Using PET-OMAD-S in UPET, I searched for the biaxial strain in the (111) plane at which CoSi2 (fluorite) has a mean nearest-neighbour distance of 2.2907 Å, to within 0.0010 Å. The available runs cover -2.25, -1.5, -0.75 and 0 % and nothing in between.

The run at -1.5 % comes out at 2.2819 Å. With the value too low, I used what is known from physics: stretching a crystal usually moves its atoms apart. That pointed me to -0.75 %, and the run gave 2.2908 Å. That is within the tolerance, so I ended the search here after two runs.